At which biaxial strain in the (001) plane does the strain normal to the plane of AlGa5N6 (Cm) come to -1.0 %, within 0.2 %? This was answered with PBE calculations in VASP 6.6.1. Runs were possible only at -3, -1.5, +1.5 and +3 %.

A first calculation at +3 % returned -2.1 %.

The value so far was too low. Since a crystal that is stretched in a plane usually gets thinner across it, the next run used +1.5 %, which gave -1.0 %. This was within the tolerance, and the search for -1.0 % ended after two runs.